The question was which of 12 magnesium-doped crystals had a maximum gap near the Fermi level of 0.52 eV, within 0.10 eV. We calculated the maximum gap near the Fermi level one candidate at a time, with PBE in VASP. Here is the distance to the site's neighbours for each candidate, as known from earlier calculations.

| candidate | crystal structure | defect | mean distance to neighbours (Å) |
|---|---|---|---|
| Al5GaN6 | P31m | Mg-doped, cell of 36 atoms | 2.05 |
| Al3Ga2InN6 | Cm | Mg-doped, cell of 24 atoms | 2.04 |
| ScAlO3 | R3c | Mg-doped, cell of 40 atoms | 2.07 |
| K2NiF4 | I4/mmm | Mg-doped, cell of 28 atoms | 2.01 |
| ZnTe | wurtzite | Mg-doped, +0.8% biaxial strain in the (0001) plane, cell of 36 atoms | 2.79 |
| ScAl3N4 | Cm | Mg-doped, cell of 32 atoms | 2.05 |
| Li2NbCo3O8 | R-3m | Mg-doped, cell of 28 atoms | 2.07 |
| ScGaN2 | R-3m | Mg-doped, cell of 28 atoms | 2.23 |
| KLi2AgF4 | I-4 | Mg-doped, cell of 32 atoms | 1.96 |
| In2S3 | R-3c | Mg-doped, cell of 30 atoms | 2.61 |
| AlGaSbP | R3m | Mg-doped, cell of 28 atoms | 2.64 |
| AlGaIn2N4 | Pm | Mg-doped, cell of 32 atoms | 2.14 |

Earlier results for magnesium-doped crystals showed that those with a larger distance to the site's neighbours mostly had a smaller maximum gap near the Fermi level. We used that to guide the choice.

1. We started with Mg-doped Al5GaN6, which gave 3.48 eV.
2. Since the result was above the target, we moved to a larger distance to the site's neighbours and took Mg-doped In2S3 (2.61 Å), which gave 0.58 eV.

So this was the crystal we had been looking for.